### Search over pressure for a chosen change in volume per atom in Hf3GeO8 (Cmmm)

Question: at which pressure does the change in volume per atom of Hf3GeO8 (Cmmm) reach −1.049 %, within 0.100 %? Answered by calculations with r2SCAN in VASP 6.6.1. Only the following settings are open for runs: 3, 6, 9 and 12 GPa.

The first calculation, at 9 GPa, yields −3.145 %.

Too low. One run does not show which way to go, so a second run at 3 GPa: −1.109 %.

That meets the target −1.049 % within tolerance. Search stopped after two runs.